### Screening crystals of 5 elements by Debye temperature

Of 9 crystals of 5 elements, I want the one whose Debye temperature is 196.25 K, within 20.00 K. Calculations with PET-MAD-S 1.6 in UPET are done for one candidate at a time. The volume per atom of each candidate is known from earlier calculations and is listed below.

| candidate | structure | volume per atom (Å³) |
|---|---|---|
| Mg2Ge2SeC2S | Fmm2 | 17.436 |
| Ca6Ag6SbAsP4 | P-6 | 21.004 |
| ZrTiTa2Si3Ge | Pm | 16.533 |
| CdCu2SnSe2S2 | Amm2 | 22.835 |
| Cd2Cu4Si2Te3Se5 | Cm | 24.885 |
| Ti4NbRuC3N3 | Pm | 10.133 |
| MgZn3Si2Sn2N8 | C2 | 11.875 |
| Ba2Cd2BiAsF2 | P2_1/m | 25.137 |
| ZnBeGeSnP4 | Ama2 | 20.059 |

The choice is guided by earlier results for crystals of 5 elements. In these, crystals with a larger volume per atom mostly have a lower Debye temperature.

1. The calculation for MgZn3Si2Sn2N8, the first candidate, gives 589.14 K.
2. Too high, so I pick Cd2Cu4Si2Te3Se5, whose volume per atom is larger at 24.885 Å³. Its result is 203.25 K.

This is the crystal that was looked for, so the search ends here.